This section looks for the biaxial strain in the (001) plane at which the volume per atom of LaAlSi (I4_1md) is 23.30 Å³, within 0.05 Å³. All runs use r2SCAN in VASP 6.6.1. The accessible settings are limited to -1, 0, +1 and +2 %, and no intermediate values can be run.

The first run, at 0 %, gives 22.94 Å³. Physically, stretching a crystal usually gives it more volume. The value so far being too low, the next run uses +2 % and produces 23.64 Å³. The last two runs, joined by a straight line, put the target near +1.0 %. +1 % is the closest available setting and gives 23.28 Å³. This meets the target of 23.30 Å³ within the tolerance, and no further runs are needed after three runs.

The table below gives every run from this study in the order it was carried out.

| strain (%) | volume per atom (Å³) |
|---|---|
| 0 | 22.94 |
| 2 | 23.64 |
| 1 | 23.28 |